Steering the lattice parameter a of InAlN2 (P3m1) with the share of N replaced by As

The lattice parameter a of InAlN2 (P3m1) should come to 3.3163 Å, within 0.0400 Å. The question is which share of N replaced by As achieves this, and PET-OMat-S calculations in UPET settle it. The calculations could be run only at 0, 12.5, 75 and 100 %.

A first run at 12.5 % returns 3.4343 Å.

That is too high. A single run does not show which way to go, so a second run follows at 0 %. It gives 3.3405 Å.

With 3.3405 Å at 0 %, the target of 3.3163 Å is met. Two runs were needed in all.